### Selection among films that contain titanium by surface energy

Among 9 films that contain titanium, one with a surface energy of 2.4 J/m², within 0.1 J/m², is sought. Calculations use PBE in CP2K, one candidate per run. For each candidate, mean nearest-neighbour distance is already available from earlier calculations:

```
candidate       crystal structure    film  mean nearest-neighbour distance (Å)
Ti2Zn(001)                 I4/mmm  10.7 Å                               2.7434
TiSi(110)               rock salt   7.2 Å                               2.5116
TiGe2(001)                   Fddd   8.7 Å                               2.6460
TiCuO2(11-20)                R-3m   8.7 Å                               1.9243
TiGe2O6(001)                   C2  11.7 Å                               1.7693
LaTi2TaO8(100)              I-4m2   3.5 Å                               1.8507
SrTiO3(100)                I4/mcm  11.0 Å                               2.0052
TiMoN2(11-20)               P-6m2   8.7 Å                               2.0601
Ti2InC(11-20)            P6_3/mmc   7.8 Å                               2.2877
```

The choice of candidate follows a trend seen in earlier results for films that contain titanium. There, a larger mean nearest-neighbour distance mostly comes with a higher surface energy. First run: LaTi2TaO8(100), giving 0.6 J/m². Since the value falls short of the target, Ti2Zn(001) is chosen next for its larger mean nearest-neighbour distance of 2.7434 Å. Result: 2.4 J/m². The target of 2.4 J/m² is met by this crystal, and the search stops here.